## Adjusting share of Ni replaced by Pt to bring Ta2Ni (I4/mcm) to a target Debye temperature

I search for the share of Ni replaced by Pt that gives Ta2Ni (I4/mcm) a Debye temperature of 339 K (tolerance 1 K), calculating with r2SCAN in the unnamed code. The settings available to me are 0, 25, 50, 75 and 100 %, and no others.

First run at 100 %: 325 K. Result of the first run too low, and that run used the extreme setting at its end of the range. So I can only move one way. 50 % gives 333 K. The step went the right way but fell short. At 25 %, further on, I get 339 K. The result matches the target of 339 K closely enough, so I end the search.